# Identifying a candidate with the required density of states near the Fermi level among crystals that contain caesium

Using SIESTA 5.4.2 with PBE, the density of states near the Fermi level is calculated for candidates from 8 crystals that contain caesium, one at a time, until one reaches 1.12 states/eV per atom within 0.02 states/eV per atom. Each structure had already been relaxed with PBEsol, and these calculations were performed on the resulting geometries. The table below lists the known mean atomic mass of each candidate.

\begin{tabular}{lrr}
\hline
candidate & structure & mean atomic mass (u) \\
\hline
Cs2NaMnF6 & Fm-3m & 45.8 \\
CsAuO2 & P6\_3/mmc & 90.5 \\
CsZr2As2 & I4/mmm & 93.0 \\
Cs2IrCl6 & Fm-3m & 74.5 \\
CsCuBrCl2 & Cmcm & 69.5 \\
CsFe2SiAs & I4mm & 69.5 \\
CsLaZr2Se6 & P-6m2 & 92.8 \\
CsLaTi2Se6 & P-6m2 & 84.1 \\
\hline
\end{tabular}

Previous results show a tendency, within crystals that contain caesium, for a higher mean atomic mass to go with a lower density of states near the Fermi level. This informs the order in which candidates are examined. Starting with CsZr2As2 gives a density of states near the Fermi level of 0.54 states/eV per atom. With the value below the target, a candidate with a lower mean atomic mass is needed, and CsCuBrCl2 (69.5 u) gives 1.12 states/eV per atom. That matches the target of 1.12 states/eV per atom to within tolerance, so this crystal is the one sought, found after two runs.